Matching a required elastic constant C33 within crystals of space group R-3m

Among 10 crystals of space group R-3m, one with an elastic constant C33 of 337 GPa (tolerance 20 GPa) is sought. The elastic constant C33 is calculated candidate by candidate using optB88-vdW in SIESTA. The candidates and their mean nearest-neighbour distance, taken from earlier calculations, are shown below.

| candidate | mean nearest-neighbour distance (Å) |
|---|---|
| BaSrF4 | 2.534 |
| CdCl2 | 2.675 |
| SrPbF4 | 2.513 |
| ZnSiN2 | 2.012 |
| ZnGeN2 | 2.116 |
| YGaN2 | 2.285 |
| Cd | 3.063 |
| Mg3ZnO4 | 2.128 |
| CoCl2 | 2.444 |
| HgCl2 | 2.734 |

The choice is guided by earlier results for crystals of space group R-3m: in these, the elastic constant C33 is mostly lower where the mean nearest-neighbour distance is larger.

SrPbF4 is tried first and gives 116 GPa.

The result falls short of the target, so a crystal with a smaller mean nearest-neighbour distance is needed. ZnGeN2, with 2.116 Å, gives 420 GPa.

On a linear estimate, the target corresponds to a mean nearest-neighbour distance near 2.224 Å. Among the remaining crystals YGaN2 is closest, at 2.285 Å, and its result is 330 GPa.

This is the crystal being sought, so the search ends here.